## A crystal with the wanted volume per atom among crystals that contain strontium

Using the unnamed code with rVV10, I went through 8 crystals that contain strontium one at a time to find one with a volume per atom of 17.6 Å³, within 0.5 Å³. Here is the known mean atomic mass for every candidate:

| candidate | mean atomic mass (u) |
|---|---|
| SrCdO2 (P4/mmm) | 58.01 |
| SrPbO2 (P4mm) | 81.70 |
| SrSiP2 (P3m1) | 44.41 |
| SrSnTeSe2 (R3m) | 98.37 |
| Sr2TiRuO6 (P4/mmm) | 42.02 |
| SrSnO2 (Cmc2_1) | 59.58 |
| SrSnO2 (P4mm) | 59.58 |
| SrPb3O4 (Pm) | 96.65 |

Earlier results for crystals that contain strontium show that those with a higher mean atomic mass mostly have a larger volume per atom as well. That guides which candidate to try. The first run is for SrSnTeSe2: 31.0 Å³. The result is above the target, so the next candidate should have a lower mean atomic mass. SrCdO2 has 58.01 u and comes out at 15.6 Å³. Too low. Going to a higher mean atomic mass, I picked SrSnO2 (Cmc2_1) (59.58 u), which gives 17.5 Å³. That is the one. Finished after three runs.